Setting the thickness of a film with (110) faces to obtain a target electron affinity for AlN (zinc blende)

We want to know the thickness of a film with (110) faces for which the electron affinity of AlN (zinc blende) comes to 2.547 eV within 0.020 eV. Calculations with r2SCAN, carried out in the unnamed code, will tell us. The set of possible settings is fixed: runs can be made at 4.6, 9.3, 13.9 and 18.6 Å, but not at any other value.

The first calculation, at 18.6 Å, yields 2.498 eV. Run one took an extreme setting and fell short. Settings on one side are all that is left. Trying 9.3 Å gives 2.677 eV.

Since the results at 9.3 Å and 18.6 Å bracket the target, the next run is at 13.9 Å, in between, and gives 2.550 eV. That is close enough to the target of 2.547 eV, and the search stops after three runs.